# Target volume per atom of GaP (wurtzite): scan over biaxial strain in the (11-20) plane

The volume per atom of GaP (wurtzite) was to be brought to 20.62 Å³, within 0.07 Å³, by choice of the biaxial strain in the (11-20) plane. The runs used PBE+D3(BJ) in GPAW 26.7.0. Only the settings 0, +1.5, +3 and +4.5 % were available for the runs.

The first run, at +3 %, gave 21.57 Å³.

Because stretching a crystal usually gives it more volume and the value so far was too high, the setting 0 % was tried next. It gave 20.65 Å³.

This was within the tolerance, and the search ended after two runs.